Finding a crystal with a chosen maximum zone-centre phonon frequency without LO shift among crystals that contain arsenic

Which of these 10 crystals that contain arsenic has a maximum zone-centre phonon frequency without LO shift of 521 cm⁻¹, within 10 cm⁻¹? I calculate the maximum zone-centre phonon frequency without LO shift one candidate at a time, with MACE-MPA-0+D3(BJ) in MACE.

From previous calculations, the candidates have the following bulk moduli:

```
candidate,structure,bulk modulus (GPa)
Ga3B2SbAs4,R3m,67.9
Sb3AsTe5S,R3m,41.5
Li2TaAsO6,R3,89.8
K2Hg2SbAs,P-6m2,27.3
CuSiAsS,R3m,85.7
Al3Ga2Sb2As3,Cm,67.9
Al8As5P3,P2,94.0
In5As3P2,R3m,63.5
Al5SbAs4,R3m,82.7
Ga3In2As5,Cm,62.2
```

My choice follows earlier results for crystals that contain arsenic, in which the maximum zone-centre phonon frequency without LO shift is mostly higher where the bulk modulus is higher.

1. The first calculation, for Al5SbAs4, gives 375 cm⁻¹.
2. Below target. The next choice is Li2TaAsO6, with a higher bulk modulus of 89.8 GPa, giving 752 cm⁻¹.
3. A linear estimate gives a bulk modulus of about 85.4 GPa. Among the remaining candidates, CuSiAsS is closest with 85.7 GPa. It gives 468 cm⁻¹.

I made three runs in total and found nothing. Judging by those results and the search rule, the wanted bulk modulus lies between 85.7 GPa and 89.8 GPa. I have no untried candidate there. The closest I got was 468 cm⁻¹, for CuSiAsS.